### A target mean nearest-neighbour distance among crystals of space group P3m1 that contain oxygen

We calculate the mean nearest-neighbour distance of 9 crystals of space group P3m1 that contain oxygen one by one with rVV10 in VASP until one reaches 2.33 Å within 0.01 Å.

Each candidate comes with a known mean atomic mass, collected in the table below.

\begin{tabular}{lr}
\hline
candidate & mean atomic mass (u) \\
\hline
PtSO & 81.05 \\
MgGe2SnO5 & 40.92 \\
HfZnGe2O5 & 52.12 \\
CdGe2SnO5 & 50.71 \\
PtTeO & 112.89 \\
Pt4Se3SO4 & 92.77 \\
PtSeO & 96.68 \\
Pt4SeS3O4 & 84.96 \\
ZnGe2SnO5 & 45.48 \\
\hline
\end{tabular}

Earlier results for crystals of space group P3m1 that contain oxygen show that those with a higher mean atomic mass mostly have a larger mean nearest-neighbour distance. This guides the choice of candidates. We calculate PtTeO first and obtain 2.46 Å. To bring the result down, we take a crystal with a lower mean atomic mass, namely Pt4Se3SO4 at 92.77 u. Its result is 2.30 Å. The last two results, joined by a straight line, point to a mean atomic mass of about 96.54 u. Among the candidates left, PtSeO with 96.68 u is nearest, and its result is 2.33 Å. With this value within the tolerance, the search has found its crystal after three runs.